Tuning the mean nearest-neighbour distance of GaTe (P6_3/mmc) through the pressure

Which pressure gives GaTe (P6_3/mmc) a mean nearest-neighbour distance of 2.5177 Å? A result within 0.0040 Å counts as a hit. Runs are made with r2SCAN+D3(BJ) in VASP 6.6.1. Only a fixed set of settings is available. These are 0, 2, 4, 6 and 8 GPa.

We start at 0 GPa. The result is 2.5452 Å. The last result was too high. The next step follows from the fact that pressure usually brings the atoms closer together. We therefore try 4 GPa. The run gives 2.4984 Å.

A linear estimate from the last two runs points to about 2.4 GPa. We take the nearest setting, 2 GPa. The result is 2.5200 Å. The tolerance is met. The search took three runs in total.